## Determination of the biaxial strain in the (010) plane at which HfTiSi3Ge (C2) attains a prescribed density

This problem asks for the biaxial strain in the (010) plane that brings the density of HfTiSi3Ge (C2) to 6.82 g/cm³, within 0.01 g/cm³. Each run is a PET-OMat-S calculation in UPET 0.3.1. Only the settings -2.4, -1.6, -0.8 and 0 % are available for the runs.

The first run, at 0 %, gives 6.74 g/cm³.

With the value too low, the choice of the next setting follows from physics: stretching a crystal usually lowers its density. The run at -1.6 % gives 6.90 g/cm³.

Drawing a straight line through the last two points puts the target near -0.80 %. The next run is therefore made at -0.8 %, the nearest available setting, and gives 6.82 g/cm³.

This lies within the tolerance of the target value, and no further runs are needed.

All of the runs discussed above appear in the following table, in chronological order.

| strain (%) | density (g/cm³) |
|---|---|
| 0 | 6.74 |
| -1.6 | 6.90 |
| -0.8 | 6.82 |